Among 8 crystals of two elements, which reaches a shear modulus of 46 GPa to within 3 GPa? Calculations with VASP at the PBE level, one crystal at a time, decide it. Below are the volumes per atom of the candidates, as found in earlier calculations.

```
candidate	structure	volume per atom (Å³)
Ag3Ru	Cu3Au type	16.8
Fe3Co	Fm-3m	11.5
LaAs	P6_3/mmc	36.2
InAu	rock salt	23.8
Al2Au	antifluorite	18.5
ZnCu	CsCl type	13.1
TaAl	WC type	17.3
TaSi	Cmmm	15.8
```

Among crystals of two elements, a larger volume per atom has mostly gone with a lower shear modulus in earlier results. The choice follows this. First up is Ag3Ru: 29 GPa. Below the target, hence ZnCu next, whose volume per atom of 13.1 Å³ is smaller. Result: 33 GPa. Since the value is too low, we pick Fe3Co with its smaller volume per atom (11.5 Å³) and obtain 95 GPa. No untried candidate has a volume per atom between 11.5 Å³ and 13.1 Å³, the range indicated by the results and the search rule. The search therefore ends after three runs without a match, with ZnCu closest at 33 GPa.